Which of 14 crystals of four elements has an effective electron mass of 0.904 mₑ, within 0.060 mₑ? Effective electron mass is calculated one candidate at a time with r2SCAN in GPAW. Minimum direct gap for each candidate, from earlier calculations:

| candidate | minimum direct gap (eV) |
|---|---|
| LaLuAl2O6 (R32) | 5.45 |
| AlIn3AsP3 (P3m1) | 1.07 |
| Rb2NaRhF6 (Fm-3m) | 2.49 |
| Lu2BeP2S (P-6m2) | 1.74 |
| Hf2SiGeO8 (I-4m2) | 5.70 |
| Be3HgSe2S2 (Pmm2) | 1.91 |
| AlBAsN (R3m) | 1.07 |
| Hf2SiGeO8 (Cmm2) | 3.39 |
| Sc2AlBN4 (Pm) | 0.79 |
| Cd2Hg2SeS3 (P3m1) | 0.43 |
| MgZnGe2O6 (C2/c) | 3.36 |
| Lu2ScAlO6 (I4/m) | 4.19 |
| Be3Cd3SeS5 (P3m1) | 2.10 |
| RbMgScN2 (P-4m2) | 2.59 |

Earlier results for crystals of four elements show that those with a larger minimum direct gap mostly have a larger effective electron mass. This guides the choice.

Start with Hf2SiGeO8 (Cmm2). Its effective electron mass is 0.729 mₑ. The value lies below the target, and a candidate with a larger minimum direct gap is taken: Lu2ScAlO6 (4.19 eV), which gives 0.894 mₑ. This crystal meets the target of 0.904 mₑ within tolerance. Search ends.